For HfPdWSi (Pmmm), the question is what pressure gives a lattice parameter c of 4.3679 Å, within 0.0040 Å. Runs at different settings were calculated in the unnamed code with PBE. Only a fixed set of settings is available for the runs, namely 0, 2.5, 5 and 10 GPa.

A first run is made at 0 GPa, and it gives 4.3808 Å. The current result is too high. From physics it is known that pressure usually shortens the lattice parameters. Following this, the next run used 2.5 GPa and gave 4.3597 Å. The search ends without a match. The results for 0 GPa and 2.5 GPa bracket the target of 4.3679 Å, but both are outside the tolerance, and there is no setting between them. The nearest result is 4.3597 Å, from 2.5 GPa. Drawing a straight line between the two results gives an estimate of about 1.5 GPa for the target.